## Finding a crystal with the wanted elastic constant C11 among crystals that contain zirconium

Among 16 crystals that contain zirconium, we look for an elastic constant C11 of 507.4 GPa, within 10.0 GPa. One candidate at a time, PET-OMat-S calculations in UPET give the elastic constant C11. Earlier calculations give the formation energy for every candidate, as the following table shows.

```
candidate  structure  formation energy (eV/atom)
SrZrPI           R3m                       -1.07
MgZrTlAg       F-43m                       -0.04
Zr3CN2        I4/mmm                       -1.55
Zr4NbCrN6      P-3m1                       -1.43
ZrAg5          F-43m                        0.07
ZrMo5N6        P-3m1                       -0.42
ZrFe2Sn2      I4/mmm                        0.07
ZrNb2MoN4       P3m1                       -0.90
ZrNi       CsCl type                       -0.36
Zr5Sn3      P6_3/mcm                       -0.57
Zr2PC          P-3m1                       -1.02
Zr10Ge7        P-31m                       -0.82
ZrWSi2         P-6m2                       -0.21
LiZr4AlC2      P-6m2                       -0.53
Zr2RuC      P6_3/mmc                       -0.49
Zr3WN4         Pm-3m                       -1.30
```

We choose candidates using a trend from earlier results for crystals that contain zirconium: where the formation energy is higher, the elastic constant C11 is mostly lower.

We begin with ZrAg5 and obtain an elastic constant C11 of 136.1 GPa.

Too low, so we pick Zr3WN4, with a lower formation energy of -1.30 eV/atom, and get 513.0 GPa.

The search therefore ends with this crystal as the one we are looking for.